Calculations with VASP at the PBE level are applied to 12 crystals with the half-Heusler structure, one at a time, to find a crystal whose lattice parameter a is 5.53 Å within 0.03 Å. The following table records the mean atomic mass, already known for every candidate.

| candidate | mean atomic mass (u) |
|---|---|
| CuPtIr | 150 |
| HfVSi | 86 |
| HfCoSi | 89 |
| HfCuSb | 121 |
| HfPdSn | 135 |
| AlCoCu | 50 |
| VFeSb | 76 |
| TiPtGe | 105 |
| TiFeP | 45 |
| HfRhSb | 134 |
| NbRuSb | 105 |
| ZrSO | 46 |

Among crystals with the half-Heusler structure, earlier results indicate that a higher mean atomic mass mostly goes together with a larger lattice parameter a, which served as a guide in selecting the next candidate.

Beginning with TiFeP, one obtains a lattice parameter a of 5.48 Å. As the result falls short of the target, the search turns to a crystal with a higher mean atomic mass, namely AlCoCu (50 u), and obtains 5.54 Å. This crystal is therefore the one that was sought, and the search ended there.